A chosen lattice parameter a for AgAu2Pt3 (Amm2), reached by varying the share of Pt replaced by Pd

The question is at what share of Pt replaced by Pd the lattice parameter a of AgAu2Pt3 (Amm2) equals 4.635 Å, give or take 0.006 Å. Each run is a PBEsol calculation in VASP. The choice is limited to 0, 33.3, 66.7 and 100 %. Settings in between can't be run.

We start at 0 % and get 4.759 Å. We started at the end of the range, and the result came out too high. That leaves settings on one side only. Next is 33.3 %, which gives 4.715 Å. The last two runs, joined by a straight line, point to about 94 %. So the next run is at 100 %, the nearest setting available, and it gives 4.638 Å. That is within the tolerance, so the search stops here.